# Thickness of a film with (11-20) faces needed for a given minimum direct gap in GaAlAs2 (R3m)

Calculations with PBEsol, run in GPAW 26.7.0, were used to find the thickness of a film with (11-20) faces that brings the minimum direct gap of GaAlAs2 (R3m) to 1.12 eV, allowing a deviation of 0.03 eV. For this question the available runs cover 4, 8, 12.1 and 16.1 Å only.

Starting at 8 Å, the calculation gives 1.43 eV. This is too high, and since a single run does not show which way to go, a second one is made at 16.1 Å, giving 1.14 eV. With this the result falls inside the tolerance, so no further runs are needed.